### Dependence of the band gap of MgTa2O6 (P4_2/mnm) on pressure

Target: a band gap of 2.982 eV for MgTa2O6 (P4_2/mnm), to within 0.010 eV. Variable: pressure. Calculations: PBEsol, VASP. Calculations are available only at 0, 4, 8, 12 and 16 GPa.

At 0 GPa, the calculation yields 2.878 eV.

Run 1 was placed at a boundary setting and returned a value below the target. All remaining candidates lie on one side of it. The next run, at 4 GPa, returned 2.936 eV.

The straight line through the previous two results meets the target at roughly 7.2 GPa, so the next run is at 8 GPa, the closest setting available. It gives 2.985 eV.

The deviation from the target 2.982 eV is within the tolerance, so the search stops here.